Screening of crystals of space group Pbam that contain oxygen for a chosen Young's modulus

Among 9 crystals of space group Pbam that contain oxygen, one with a Young's modulus of 117.7 GPa, within 3.0 GPa, was sought by calculating candidates in sequence with MACE 0.3.16 and MACE-MPA-0.

Earlier calculations provide the following values of the volume per atom for the candidates.

```
candidate  volume per atom (Å³)
Zn2SnO4                  12.103
Zn2SiO4                   9.533
Ca2GeO4                  12.275
HfCd2O4                  13.595
Cd2SnO4                  13.202
Ba2SnO4                  17.687
Ca2SnO4                  13.505
Nb2O5                    17.719
Ca2PbO4                  14.309
```

In earlier results for crystals of space group Pbam that contain oxygen, those with a larger volume per atom mostly had a lower Young's modulus. I relied on this when choosing the next candidate.

A first calculation for HfCd2O4 gave 110.0 GPa. To bring the value up, I chose Cd2SnO4, whose volume per atom is smaller at 13.202 Å³. Its result was 119.0 GPa. Its value matches the target of 117.7 GPa within the tolerance, so this is the crystal I was looking for.